At which strain along [100] under uniaxial stress does the volume per atom of AlGa2SbAs2 (Imm2) come to 24.91 Å³, within 0.02 Å³? Calculations with PET-MAD-S 1.6, carried out in UPET, are used to answer this. The settings for which runs can be made are limited to 0, +0.75, +1.5 and +2.25 %. Values between or beyond these cannot be calculated.

The initial calculation at 0 % yields 24.87 Å³. The result so far is too low, and since stretching a crystal usually gives it more volume, the setting +0.75 % is the appropriate next step. It gives 24.97 Å³. The target of 24.91 Å³ lies between the results for 0 % and +0.75 %, which are neighbouring settings, but neither result is within the tolerance. The closer of the two is 0 %, with 24.87 Å³. A straight line between the two results reaches the target at about +0.30 %.